Selecting from films with (001) faces by electron affinity

Using PBE in CP2K 2026.2, we calculate the electron affinity of 11 films with (001) faces one by one until a value of 1.23 eV, within 0.10 eV, is found. All structures used here were relaxed beforehand with PBEsol. Earlier calculations provide the band gap for every candidate. These values are collected below.

```
candidate      crystal structure                     film  band gap (eV)
ScN(001)               rock salt                    4.5 Å          0.471
PdPtTe4(001)              P2_1/c                    6.6 Å          0.252
PbI2(001)                 rutile                   11.8 Å          1.862
BaSrSnO4(001)                  –  13 Å, Sr at the surface          2.496
Ba2SnO4(001)                   –  13 Å, Ba at the surface          2.390
LaLuO3(001)                 Pnma                   11.6 Å          2.995
CaMgO4(001)               P2_1/c                    5.2 Å          3.260
LiScTe4(001)              P2_1/c                   10.4 Å          0.518
Na3PS3O(001)                   –   14 Å, O at the surface          2.333
ZrTiO4(001)               I4_1/a                    7.8 Å          3.093
RbLiF2(001)                 C2/c                   11.6 Å          5.210
```

Earlier results for films with (001) faces show a tendency for the electron affinity to be smaller when the band gap is larger. This is used to guide the selection.

1. A first calculation for ZrTiO4(001) yields 4.32 eV.
2. This is too high, so a crystal with a larger band gap comes next: RbLiF2(001), whose band gap is 5.210 eV. It gives 0.79 eV.
3. This is too low, so a crystal with a smaller band gap comes next: CaMgO4(001), whose band gap is 3.260 eV. It gives 1.30 eV.

This crystal is therefore the one that was sought, and the search ends after three runs.